# Picking one of the crystals that contain tin by its effective electron mass

We search 10 crystals that contain tin for an effective electron mass of 0.842 mₑ. The tolerance is 0.010 mₑ. Candidates are calculated one at a time with r2SCAN in VASP 6.6.1.

Earlier calculations give the minimum direct gap of each candidate. The table lists these values.

```
candidate         structure  minimum direct gap (eV)
Ag2SnPbO4             P-6m2                     0.73
SnPb4Se2S3           I4/mmm                     0.36
K2SnI6               P4/mnc                     0.94
Li2ZnSnS4                Pc                     2.77
Ba3ZrSn2O9           P4/mmm                     2.54
HfNiSn         half-Heusler                     1.39
BaZr2SnO6              Pmm2                     3.28
Cs2SnPbBr2Cl4        I4/mmm                     1.36
Cs2SnBr4Cl2          I4/mmm                     1.99
BeSn2Pb3Te6            C2/m                     0.38
```

Earlier results on crystals that contain tin help here. Where the minimum direct gap is larger, the effective electron mass is mostly larger. The next candidate is chosen on this basis.

The first candidate is Ba3ZrSn2O9. Its effective electron mass comes out as 0.278 mₑ. The last result is too low. So the next candidate has a larger minimum direct gap: BaZr2SnO6, at 3.28 eV. It gives 0.844 mₑ. The target was 0.842 mₑ. This crystal meets it, so the search stops here.